**Tuning the mean nearest-neighbour distance of Ga6TeSe2S3 (single layer) by strain along a shortest lattice vector under uniaxial stress**

We looked for the strain along a shortest lattice vector under uniaxial stress at which the mean nearest-neighbour distance of Ga6TeSe2S3 (single layer) comes to 2.4263 Å, allowing a tolerance of 0.0001 Å. Each run used r2SCAN in GPAW. Bear in mind that we can only look at -1.6, -0.8, 0, +0.8 and +1.6 %, since those are the settings for which runs can be done here.

At 0 %, the starting point, the result is 2.4258 Å.

The value so far is too low. Since stretching a crystal usually moves its atoms apart, the next setting to try is +1.6 %, which gives 2.4266 Å.

A straight-line estimate through the last two runs lands at about +1.00 %. Since +0.8 % is the nearest available setting, that was run next, giving 2.4263 Å.

This is within the tolerance of the target, so the search stops here after three runs.